For In2TeSe (single layer), the share of Se replaced by S is to be found at which the mean nearest-neighbour distance equals 2.7825 Å within 0.0030 Å. To this end, a series of calculations is performed in UPET 0.3.1 with PET-OMat-S. Runs were possible at 0, 25, 50, 75 and 100 % only, and the discussion below is confined to these settings.

At 75 %, the initial calculation yields a value of 2.7309 Å.

This value is below the target, and a single run does not reveal in which direction the setting should change. A second calculation is therefore made at 100 %, giving 2.7248 Å.

As the last step proved to be in the wrong direction, the search turns to 50 %, on the other side, where the value is 2.7368 Å.

The last step moved the value in the right direction but not far enough. The next calculation is therefore made further on, at 0 %, and gives 2.7814 Å.

As this value is within the tolerance of the target, the search is concluded, having required four runs in total.